Which of 13 crystals of two elements has a Debye temperature of 827.09 K within 20.00 K? Debye temperature is calculated one candidate at a time with HSE06 in the unnamed plane-wave code.

Below are the mean nearest-neighbour distances of all candidates, as calculated earlier.

```json
[
  {"candidate": "MgO", "structure": "wurtzite", "mean nearest-neighbour distance (Å)": 1.97},
  {"candidate": "Pt3Re", "structure": "I4/mmm", "mean nearest-neighbour distance (Å)": 2.73},
  {"candidate": "VMo", "structure": "CsCl type", "mean nearest-neighbour distance (Å)": 2.63},
  {"candidate": "TiO2", "structure": "rutile", "mean nearest-neighbour distance (Å)": 1.94},
  {"candidate": "Zn2Si", "structure": "antifluorite", "mean nearest-neighbour distance (Å)": 2.56},
  {"candidate": "VNi2", "structure": "Immm", "mean nearest-neighbour distance (Å)": 2.49},
  {"candidate": "Y2O3", "structure": "Pnma", "mean nearest-neighbour distance (Å)": 2.26},
  {"candidate": "V2Co", "structure": "I4/mcm", "mean nearest-neighbour distance (Å)": 2.39},
  {"candidate": "ScCo", "structure": "CsCl type", "mean nearest-neighbour distance (Å)": 2.68},
  {"candidate": "ZrSn2", "structure": "Cmcm", "mean nearest-neighbour distance (Å)": 2.96},
  {"candidate": "VN", "structure": "WC type", "mean nearest-neighbour distance (Å)": 2.04},
  {"candidate": "FeSn", "structure": "CsCl type", "mean nearest-neighbour distance (Å)": 2.66},
  {"candidate": "Mn2Al", "structure": "I4/mmm", "mean nearest-neighbour distance (Å)": 2.38}
]
```

In earlier results for crystals of two elements, mean nearest-neighbour distances and Debye temperatures mostly move in opposite directions: a larger mean nearest-neighbour distance usually means a lower Debye temperature. This guides the choice.

The first candidate, ScCo, gives 527.92 K. Below the target, so a smaller mean nearest-neighbour distance is tried next. Y2O3, at 2.26 Å, gives 502.16 K. Against the rule of thumb, the result for Y2O3 moved away from the target. Mean nearest-neighbour distance alone does not decide it. Search continues. Since the result falls short, the next pick has a smaller mean nearest-neighbour distance: TiO2 at 1.94 Å, yielding 827.74 K. Match found after three runs: this crystal meets 827.09 K within tolerance.